Selecting among crystals that contain lead by their volumes per atom

The aim is to find, among 16 crystals that contain lead, one with a volume per atom of 30.862 Å³ to within 0.700 Å³. I compute the volume per atom for one candidate at a time using PBEsol in VASP. I use the known mean atomic mass of the candidates, given below, to guide the search.

| candidate | mean atomic mass (u) |
|---|---|
| AlGa3Pb2O8 (P1) | 56 |
| Hf2W2PbS6 (P4/mmm) | 102 |
| ScPbSe2 (P4/mmm) | 103 |
| Hg4SiPbP4 (Amm2) | 116 |
| ZnCu2PbTe4 (I-42m) | 114 |
| Hf2Pb3O7 (I4/mmm) | 91 |
| GeSnPbC (Pmm2) | 103 |
| Si9Pb (I-4m2) | 46 |
| BaCuPbO4 (I4mm) | 67 |
| Sr2TiPbO6 (Fm-3m) | 53 |
| Zn3Pb (Cu3Au type) | 101 |
| PbBi (P2_1/m) | 208 |
| Mg3PbS4 (Pm-3m) | 51 |
| La3PbS4 (Pm-3m) | 94 |
| CdPbSbP (R3m) | 118 |
| Ta3Nb3Pb2 (Pmm2) | 154 |

Earlier results for crystals that contain lead show that those with a higher mean atomic mass mostly have a larger volume per atom. I use this trend to guide the choice of the next candidate.

I start with GeSnPbC, whose volume per atom comes out as 23.179 Å³.

Too low. A crystal with a higher mean atomic mass comes next, namely Ta3Nb3Pb2 at 154 u, which gives 18.688 Å³.

Ta3Nb3Pb2 does not follow the rule of thumb, indicating that factors other than the mean atomic mass also count. Since the value is too low, the next candidate should have a higher mean atomic mass. I take PbBi (208 u), which yields 31.204 Å³.

This crystal is the one sought, as its value is close enough to 30.862 Å³ to meet the tolerance.